Tuning the volume per atom of ZrHf5N6 (P2/m) by strain along [010] under uniaxial stress

The task is to find the strain along [010] under uniaxial stress that brings the volume per atom of ZrHf5N6 (P2/m) to 11.355 Å³ within 0.005 Å³. To this end, calculations were performed with PBEsol in VASP 6.6.1. Only the settings -1, -0.5, 0, +0.5 and +1 % are open to calculation in the present work.

The initial run was made at 0 % and produced 11.403 Å³.

The value obtained so far is too high. Since stretching a crystal usually gives it more volume, the next run was made at -1 %, which gives 11.355 Å³. The search is therefore complete, having required two runs in total.